The band gap of 14 crystals of space group P6_3mc that contain oxygen is not yet known. One with 2.6 eV, within 0.2 eV, is wanted. They are calculated one at a time with PBEsol in VASP. The mean nearest-neighbour distance of each candidate is known from earlier calculations. The table lists it.

```
candidate  mean nearest-neighbour distance (Å)
CdHClO                                    1.73
MgSn4O5                                   2.14
SiGe6O8                                   1.82
SrReO3                                    2.10
AlPO4                                     1.56
BaNiO3                                    2.06
CdHBrO                                    1.76
ZrSiO4                                    1.68
AlBiO4                                    1.77
TiSiO4                                    1.66
CaAlSbO                                   2.14
SiGeO4                                    1.63
CuCNO                                     1.35
HgO                                       2.23
```

For crystals of space group P6_3mc that contain oxygen, earlier results link mean nearest-neighbour distance and band gap. A larger mean nearest-neighbour distance usually comes with a smaller band gap. The next candidate is chosen on this basis.

The search starts with BaNiO3, whose band gap is 1.0 eV. The result is below the target, so a crystal with a smaller mean nearest-neighbour distance comes next. This is AlBiO4, with 1.77 Å. Its result is 0.8 eV. This is a step away from the target, contrary to the rule of thumb. The mean nearest-neighbour distance of AlBiO4 did not predict it well. The search continues. A crystal with a smaller mean nearest-neighbour distance was required, since the result was too low. For AlPO4, with 1.56 Å, the calculation yielded 5.5 eV. A straight line through the last two results puts the target at a mean nearest-neighbour distance of about 1.69 Å. Of the candidates left, ZrSiO4 is closest, at 1.68 Å. It gives 5.0 eV. The result is above the target, so a crystal with a larger mean nearest-neighbour distance comes next. This is CdHBrO, with 1.76 Å. Its result is 1.5 eV. By a straight line through the last two results, the target lies near a mean nearest-neighbour distance of 1.73 Å. CdHClO comes closest among the rest (1.73 Å) and gives 2.4 eV. This crystal is the one sought. No further candidates need checking.